### Identifying a crystal with a specified Debye temperature among crystals of space group R3m

The Debye temperature of 9 crystals of space group R3m is calculated one candidate after another with MACE-MPA-0 in MACE, until one is within 20 K of 273 K.

For each candidate, the volume per atom is already known from earlier calculations and is shown in the table.

```
candidate    volume per atom (Å³)
AlGaIn2Sb4                 32.909
NbVBC                      10.617
MgScGa3CdO8                11.749
Si7GeC8                    10.756
Ga2In5Sb7                  34.311
In4CdAs4Se                 29.851
CoNi2Cu2                   11.293
Al4Sb2AsP                  25.517
Zn5Te2SeS2                 24.706
```

The choice was guided by earlier results for crystals of space group R3m, in which a larger volume per atom mostly comes with a lower Debye temperature. Ga2In5Sb7 is calculated first. Its Debye temperature is 192 K. Since the value is too low, the next candidate should have a smaller volume per atom. In4CdAs4Se (29.851 Å³) is chosen and gives 203 K. Because the result is too low, Al4Sb2AsP is calculated next, as its volume per atom of 25.517 Å³ is smaller. It gives 313 K. Based on the results and the rule used to guide the search, the crystal sought should have a volume per atom between 25.517 Å³ and 29.851 Å³. None of the remaining candidates falls within these limits, so the search was stopped. The nearest value came from Al4Sb2AsP (313 K).